The target is a mean nearest-neighbour distance of 2.27 Å within 0.04 Å. Candidates are 12 crystals of space group P-3m1, calculated successively with r2SCAN+D3(BJ) in the unnamed plane-wave code. The table gives the known mean atomic mass of every candidate.

| candidate | mean atomic mass (u) |
|---|---|
| Bi3Te2S | 152 |
| LaScAl2O6 | 33 |
| Mg2SiO4 | 20 |
| Mg2SnS3 | 44 |
| ZrSnS4 | 56 |
| Zr2Te3Se | 107 |
| Hf3CN2 | 96 |
| Pt3SnS8 | 80 |
| Ta2NbC3 | 82 |
| WSeS | 98 |
| NbTeSe | 100 |
| PtTeS | 118 |

Among crystals of space group P-3m1, a higher mean atomic mass has mostly gone with a larger mean nearest-neighbour distance in earlier results, and this guides the search.

For PtTeS, the first candidate, the mean nearest-neighbour distance is 2.56 Å. Too high. A lower mean atomic mass is needed, so Ta2NbC3 (mean atomic mass 82 u) is calculated, giving 2.22 Å. Too low. A higher mean atomic mass is needed, so Hf3CN2 (mean atomic mass 96 u) is calculated, giving 2.26 Å. Hf3CN2 meets the target with 2.26 Å, after three runs.